The question is at which strain along [010] under uniaxial stress the uniaxial stress of BaSrHfSnO6 (Pmmm) reaches 2.01 GPa, to within 0.40 GPa. Calculations with the unnamed code at the r2SCAN+SOC level are used to answer it. Calculations are, however, available only at -1.6, -0.8, +0.8 and +1.6 %, so the answer must be drawn from these settings alone.

The calculation at +1.6 % returns 3.97 GPa. It is known that more stretching needs more tensile stress. As the result obtained so far is too high, the search moves accordingly to -0.8 %, where the value is -2.06 GPa. On a linear estimate, the target should be met at approximately +0.82 %. The closest setting on offer is +0.8 %, and there the result is 2.01 GPa. This falls within the tolerance, and the search concludes after three runs.